**Searching films that contain indium for a target ionisation energy**

Which of 9 films that contain indium has an ionisation energy of 7.1 eV, within 0.1 eV? Candidates are calculated one at a time with HSE06@PBE using GPAW. The crystal structures were relaxed with PBEsol before these calculations. Each candidate has a known band gap from previous calculations. The table shows these values.

| candidate | crystal structure | film | band gap (eV) |
|---|---|---|---|
| Hf2In2O7(010) | C2/m | 4.5 Å | 4.12 |
| Al5In2N7(110) | – | 11 Å, In at the surface | 1.40 |
| AlGaInP3(11-20) | P3m1 | 4.0 Å | 2.69 |
| Al3InN4(11-20) | P3m1 | 8.0 Å | 2.52 |
| Al2GaInP4(010) | Cm | 7.9 Å | 2.08 |
| Ga5InAs6(10-10) | P31m | 12.1 Å | 1.78 |
| AlGa3In2As6(10-10) | P31m | 12.3 Å | 1.64 |
| AlGaInN3(100) | P2_1 | 14.7 Å | 2.62 |
| Ga2InN3(100) | Cmc2_1 | 5.0 Å | 2.24 |

Candidates are chosen with one trend in mind. In earlier results for films that contain indium, those with a larger band gap mostly show a higher ionisation energy.

The first crystal tried is Al2GaInP4(010), with an ionisation energy of 6.0 eV. The last result is too low. A larger band gap should help, so AlGaInP3(11-20) (2.69 eV) is calculated. It gives 6.1 eV. The value is too low. The next crystal, Hf2In2O7(010), has a larger band gap of 4.12 eV. The result is 7.8 eV. The search ends here without a match. Based on the results so far and the rule that guided the search, the wanted crystal should have a band gap between 2.69 eV and 4.12 eV. None of the untried candidates falls in that range. The closest result was that of Hf2In2O7(010), at 7.8 eV.